### The biaxial strain in the (0001) plane at which ZnHgSeS (P3m1) reaches a target density

We sought the biaxial strain in the (0001) plane at which the density of ZnHgSeS (P3m1) reaches 6.42 g/cm³, within 0.01 g/cm³, using PBEsol calculations in VASP 6.6.1. No setting other than -0.8, 0, +0.8 and +1.6 % is accessible to the calculations.

At 0 %, the first calculation gave 6.55 g/cm³. So far the result is too high. It is known that stretching a crystal usually lowers its density. The search therefore moves to +0.8 %. There the value is 6.49 g/cm³. The last two runs define a straight line that meets the target at roughly +1.73 %. The nearest setting we could use was +1.6 %, and it gave 6.42 g/cm³. This lies within the tolerance of the target value. No further runs are needed.